Goal: a minimum direct gap of 0.547 eV for WMoTe3Se (P3m1), within 0.020 eV, by choice of biaxial strain in the (0001) plane. The runs are done with rev-vdW-DF2 in Quantum ESPRESSO. The choice of settings is limited to -1.2, 0, +1.2 and +2.4 %.

We start at 0 % and obtain 0.654 eV.

The result exceeds the target. A second run at +2.4 % is needed to see the trend, and it yields 0.462 eV.

A straight line through the last two runs reaches the target at about +1.3 %. The nearest available setting is +1.2 %, which gives 0.553 eV.

The value is close enough to the target, so the search ends after three runs.